We look for a crystal among 11 crystals that contain niobium whose density is 4.275 g/cm³, to within 0.300 g/cm³. Candidates are calculated one by one with PBE in VASP.

Each candidate's mean atomic mass is known in advance and appears in the table below.

| candidate | mean atomic mass (u) |
|---|---|
| NbSb2AsO10 (Amm2) | 41 |
| ZrNb2Ru2N5 (Imm2) | 55 |
| NbNi3 (Pmmn) | 67 |
| NbGaCd2O6 (P4/mmm) | 48 |
| HfNbN (P4/nmm) | 95 |
| Ta2NbN3 (R32) | 83 |
| Ta3NbAl4 (Pmmm) | 93 |
| Ti3NbSi4 (Pmmm) | 44 |
| AgNbO3 (P4/mbm) | 50 |
| Nb4C3N (Pmm2) | 53 |
| HfNb2N3 (P-3m1) | 68 |

For crystals that contain niobium, earlier results suggest that a higher mean atomic mass usually comes with a higher density, and the search follows this.

The search begins with Ta3NbAl4, and the result is 9.187 g/cm³.

Since the result exceeds the target, the next choice is ZrNb2Ru2N5, whose mean atomic mass of 55 u is lower. It yields 8.586 g/cm³.

The value is too high, which points to a lower mean atomic mass. The next choice, NbSb2AsO10 at 41 u, yields 4.255 g/cm³.

That matches the target of 4.275 g/cm³, so this crystal is the one sought.